Adjustment of biaxial strain in the (0001) plane to a target mean nearest-neighbour distance in AlGaBAs3 (P3m1)

This section determines, by calculation with PBE in GPAW, the biaxial strain in the (0001) plane that gives AlGaBAs3 (P3m1) a mean nearest-neighbour distance of 2.3070 Å to within 0.0010 Å. At settings other than -0.8, 0, +0.8 and +1.6 %, no runs could be done.

A first run is made at 0 %. It gives 2.2912 Å. The current result is too low, and stretching a crystal usually moves its atoms apart. This fixes the side on which the next setting is chosen. At +0.8 % the calculation gives 2.2987 Å. A straight line through the last two runs reaches the target at about +1.69 %. The nearest available setting is +1.6 %, which gives 2.3065 Å. This lies within the tolerance, and the search ends after three runs.

Each of the runs discussed above appears in the table below, in order of execution.

| strain (%) | mean nearest-neighbour distance (Å) |
|---|---|
| 0 | 2.2912 |
| 0.8 | 2.2987 |
| 1.6 | 2.3065 |